We want to know at what pressure the Young's modulus of HfCo2Si2 (I4/mmm) comes to 308.76 GPa, give or take 1.00 GPa. To find out, we run PBEsol in VASP 6.6.1. Runs can only be done at the following settings: 0, 2, 4 and 6 GPa.

Our starting point is 0 GPa, with a result of 289.86 GPa. The first run, at the outermost setting, gave a value that is too low. With that, the search can only move in one direction. Next comes 2 GPa, with a result of 299.17 GPa. Drawing a straight line through the last two results, the target lies near 4.1 GPa. The nearest available setting, 4 GPa, gives 308.22 GPa. The result lies within the tolerance, which completes the search.